This search looked for the biaxial strain in the (001) plane that brought the density of Si5GeN8 (Pm) to 3.55 g/cm³, with a tolerance of 0.01 g/cm³, using PBE in VASP. Only the settings -2.4, -1.6, -0.8 and 0 % were available for the runs.

Starting at -2.4 %, the calculated value was 3.63 g/cm³. The run left the value too high. As stretching a crystal usually lowers its density, the setting was moved to -1.6 %, and the result was 3.60 g/cm³. A linear estimate from the last two runs put the target at about -0.27 %, so the next run was made at the nearest available setting, 0 %. It gave 3.52 g/cm³. The last two runs, joined by a straight line, pointed to about -0.60 %. At -0.8 %, the closest available setting, the result was 3.56 g/cm³. This value was accepted as within the tolerance, which ended the search.